At which biaxial strain in the (001) plane does the density of Pb4SeS3 (Pm-3m) come to 7.48 g/cm³ within 0.02 g/cm³? This was determined from a series of PET-OMat-S calculations performed with UPET 0.3.1. Runs are available at -1.2, 0, +1.2 and +2.4 % and at no other settings.

We began at +2.4 %, which yields 7.18 g/cm³. Given that stretching a crystal usually lowers its density, and that the value found so far is too low, the search continues at +1.2 %. The result there is 7.32 g/cm³. From the last two runs, a linear estimate puts the target at approximately −0.2 %. At 0 %, the closest available setting, the value is 7.48 g/cm³. As this falls within the tolerance, the search stops, having taken three runs in total.